## SrZrAl2O6 (P4/mmm): finding the pressure that gives a chosen density

Using PBE in VASP, I searched for the pressure that brings the density of SrZrAl2O6 (P4/mmm) to 5.42 g/cm³, within 0.01 g/cm³. Runs can be done at 0, 2, 4, 6 and 8 GPa and at no other setting.

At 0 GPa, the first run gave 5.30 g/cm³. The current value is too low. Pressure raises the density, so I chose 4 GPa as the next setting. It gave 5.41 g/cm³. Since this lies within the tolerance, no further runs were needed. The search took two runs in total.